# Identification of a crystal of prescribed electron affinity among films with (110) faces that contain selenium

The task is to find, among 10 films with (110) faces that contain selenium, one whose electron affinity equals 5.1 eV within 0.1 eV. Each candidate is calculated in turn with GPAW at the HSE06@PBE level. The crystal structures were relaxed beforehand with PBE. Values of the band gap are available for all candidates from earlier calculations. They are set out in the following table.

| candidate | crystal structure | film | band gap (eV) |
|---|---|---|---|
| BaSe(110) | rock salt | 18.9 Å | 2.5 |
| ZnSe(110) | zinc blende | 18.3 Å | 2.4 |
| NaAgSe(110) | – | 10 Å, Ag at the surface | 1.3 |
| Zn2TeSe(110) | – | 9 Å, Se at the surface | 2.1 |
| PtSnSe4(110) | Imma | 10.9 Å | 0.9 |
| SiSe2(110) | I-42d | 6.3 Å | 2.8 |
| Cd5Te3Se2(110) | – | 12 Å, Se at the surface | 1.6 |
| Cd3Se2S(110) | – | 13 Å, S at the surface | 1.8 |
| PbSe(110) | rock salt | 13.1 Å | 1.4 |
| GaAgSe2(110) | I-42d | 6.4 Å | 2.5 |

Earlier results for films with (110) faces that contain selenium show that a larger band gap mostly goes with a smaller electron affinity. This is used to guide the choice of candidates.

For SiSe2(110), the first candidate, an electron affinity of 4.0 eV is calculated.

Since the result is too low, a smaller band gap is required. The candidate Zn2TeSe(110) (2.1 eV) gives 3.9 eV.

Contrary to the rule of thumb, the result for Zn2TeSe(110) moved away from the target. The band gap is therefore not a sufficient guide, and the search is continued. As the value lies below the target, NaAgSe(110) is selected, having a smaller band gap of 1.3 eV. It gives 4.8 eV.

By a straight line through the last two points, the target lies near a band gap of 1.0 eV. PtSnSe4(110), with 0.9 eV, comes closest and gives 5.1 eV.

The search is ended here, since this crystal is the one sought. It was found after four runs.